Searching lead-doped crystals for a given substitution energy

The substitution energy is to be 2.75 eV, within 0.10 eV, for one of 13 lead-doped crystals. Candidates are calculated singly with MACE-MPA-0, using MACE.

The candidates and their distances to the site's neighbours, as found in earlier calculations, are given in the table.

\begin{tabular}{lrrr}
\hline
candidate & crystal structure & defect & mean distance to neighbours (Å) \\
\hline
Al3Ag & Cmmm & Pb-doped, cell of 32 atoms & 3.0275 \\
AlAgTe2 & P3m1 & Pb-doped, cell of 36 atoms & 3.0852 \\
LiNbO3 & R-3 & Pb-doped, cell of 40 atoms & 2.4822 \\
Li3TlTe3 & Pm-3m & Pb-doped, cell of 56 atoms & 3.0516 \\
GaIn2P3 & P3m1 & Pb-doped, cell of 24 atoms & 2.6743 \\
GaAlN2 & P3m1 & Pb-doped, cell of 32 atoms & 2.1765 \\
LiCdC12 & P6/mmm & Pb-doped, cell of 56 atoms & 3.5953 \\
InTlTe2 & I4/mcm & Pb-doped, cell of 32 atoms & 3.6283 \\
Si4Ge3C & P-43m & Pb-doped, cell of 32 atoms & 2.6553 \\
SiGe & P6\_3mc & Pb-doped, cell of 32 atoms & 2.6140 \\
AlCoAg & P3m1 & Pb-doped, cell of 27 atoms & 2.9805 \\
GaAs & wurtzite & Pb-doped, cell of 48 atoms & 2.7160 \\
KY2CuS4 & Cmcm & Pb-doped, cell of 32 atoms & 2.7217 \\
\hline
\end{tabular}

In earlier results for lead-doped crystals, the distance to the site's neighbours and substitution energy mostly move in opposite directions, a larger distance to the site's neighbours going with a lower substitution energy. This shapes the choice.

1. We begin with Pb-doped GaAlN2, which gives 4.01 eV.
2. Above target, so the next candidate has a larger distance to the site's neighbours. This is Pb-doped SiGe, at 2.6140 Å, giving 1.18 eV.
3. The linear estimate for the distance to the site's neighbours is about 2.3713 Å. The nearest candidate left is Pb-doped LiNbO3 (2.4822 Å), giving 2.74 eV.

This crystal therefore meets the requirement, which ends the search.